## The density of Hg4Te3Se (P-43m) as a function of strain along [111] under uniaxial stress

For Hg4Te3Se (P-43m) I wanted the strain along [111] under uniaxial stress at which the density reaches 7.901 g/cm³, within 0.008 g/cm³. I searched for it with SevenNet-0+D3(BJ) calculations in SevenNet. The settings are limited to -3.6, -2.4, -1.2 and 0 %, so any run has to use one of them.

My first run was at -3.6 %. It gave 7.925 g/cm³. At this point the result was too high. It is known that stretching a crystal usually lowers its density, and that told me which side to search on. The next setting was -2.4 %, with a result of 7.883 g/cm³. This search ended without a match. -3.6 % and -2.4 % are next to each other among the available settings, and their results enclose 7.901 g/cm³, yet both fall outside the tolerance. I record -2.4 % as the closest, with 7.883 g/cm³. Interpolating linearly between them puts the target at about -2.9 %.